Al2Ga3In3N8 (Cm): in-plane stress against biaxial strain in the (100) plane

Runs in the unnamed code with PBE are used to find the biaxial strain in the (100) plane at which the in-plane stress of Al2Ga3In3N8 (Cm) comes to -10.9 GPa, to within 1.0 GPa. Calculations are limited to -3, -1.5, +1.5 and +3 %.

At +3 %, the first calculation gives 8.4 GPa. So far the result is too high. It is known that more stretching needs more tensile stress. The search therefore moves to +1.5 %, which gives 4.5 GPa. A straight line through the two latest points meets the target at roughly -4.4 %. Next is -3 %, the nearest available, giving -10.6 GPa. This is close enough, and the search ends.